Mg2ScTa (Pmm2): finding the biaxial strain in the (001) plane that gives a chosen volume per atom

Goal: find the biaxial strain in the (001) plane at which Mg2ScTa (Pmm2) has a volume per atom of 21.047 Å³ (±0.030 Å³). All runs used PET-OMat-S in UPET. Runs are only available at 0, +0.8, +1.6 and +2.4 %.

At +2.4 % the result is 21.530 Å³.
The value is too high, and since stretching a crystal usually gives it more volume, the next run uses +0.8 %. It gives 21.057 Å³.
That is within the tolerance, so the search stops here.